Finding the share of N replaced by As that gives InN (wurtzite) a chosen density

This section looks for the share of N replaced by As that gives InN (wurtzite) a density of 5.5 g/cm³, allowing a tolerance of 0.1 g/cm³. The calculations were carried out with r2SCAN in the unnamed plane-wave code. The calculations were limited to the settings 0, 33.3, 66.7, 83.3 and 100 %. Any answer therefore refers to one of these values rather than to a point in between.

The first run, at 33.3 %, gives 6.5 g/cm³. This is too high, and one run does not show which way to go, so a second run was made at 83.3 %. It gives 5.8 g/cm³.

This is closer but still short of the target, so I moved further in the same direction to 100 %, which gives 5.5 g/cm³. This meets the target: at 100 % the value is 5.5 g/cm³, after three runs in total.